**Finding the pressure that gives WMo3N4 (P6_3mc) a chosen mean nearest-neighbour distance**

The question is which pressure brings the mean nearest-neighbour distance of WMo3N4 (P6_3mc) to 2.1402 Å, within 0.0006 Å. Runs with PET-OMAD-S in UPET are used to find it. Runs could be carried out at 0, 2.5, 5 and 7.5 GPa and at no other setting.

The initial setting is 0 GPa. It gives 2.1521 Å.

The last result was too high. The correction follows from the fact that pressure usually brings the atoms closer together. The next run was made at 2.5 GPa. This gave 2.1480 Å.

A linear estimate puts the target at roughly 7.3 GPa. The nearest setting, 7.5 GPa, gives 2.1400 Å.

This value is within the tolerance. The search ends after three runs.